The aim is to find the strain along [11-20] under uniaxial stress that brings the density of TaNbCo6 (P-6m2) to 10.883 g/cm³, to within 0.006 g/cm³. Calculations use PET-OMat-S in UPET. We can run at -1.5, -0.75, 0, +0.75 and +1.5 % only.

First, at +1.5 %: 10.755 g/cm³. It is known that stretching a crystal usually lowers its density. As the current value is too low, the search moves to 0 % and obtains 10.819 g/cm³. Next, a linear estimate: about -1.50 %. The nearest available setting is -1.5 %, and it gives 10.885 g/cm³. This lies within the tolerance of the target, so the search ends after three runs.